I search 13 tin-doped crystals for a substitution energy of 0.824 eV, within 0.100 eV, calculating each candidate in turn with r2SCAN in VASP. The table gives the change in volume per atom of each candidate, taken from earlier calculations.

```
candidate,crystal structure,defect,change in volume (%)
GaCd2AgTe4,I-42m,"Sn-doped, cell of 32 atoms",2.094
Ti2InN,P6_3/mmc,"Sn-doped, cell of 32 atoms",-0.136
ZrTiPt2Si2,Pmn2_1,"Sn-doped, cell of 24 atoms",2.874
GaIn2Sb2As,P3m1,"Sn-doped, cell of 24 atoms",-0.255
SiGe3,P3m1,"Sn-doped, cell of 36 atoms",1.402
MnGa2S4,I-4,"Sn-doped, cell of 35 atoms",2.375
AlGa3Sb4,Amm2,"Sn-doped, cell of 32 atoms",-0.007
Cr2O3,R-3c,"Sn-doped, cell of 40 atoms",2.486
AlB2,P6/mmm,"Sn-doped, cell of 24 atoms",6.385
BN,zinc blende,"Sn-doped, cell of 54 atoms",5.382
WP2,Cmc2_1,"Sn-doped, cell of 36 atoms",1.833
Na2CdPb,F-43m,"Sn-doped, cell of 32 atoms",1.593
YIr2Si2,I4/mmm,"Sn-doped, cell of 25 atoms",2.715
```

I choose the next candidate using a trend seen earlier for tin-doped crystals: where the change in volume per atom is larger, the substitution energy is mostly higher as well.

My first run is for Sn-doped Ti2InN, and the result is 0.110 eV. Too low, so I move to a larger change in volume per atom and pick Sn-doped AlGa3Sb4 (-0.007 %). The result is 0.820 eV. This crystal meets the target, and I end the search.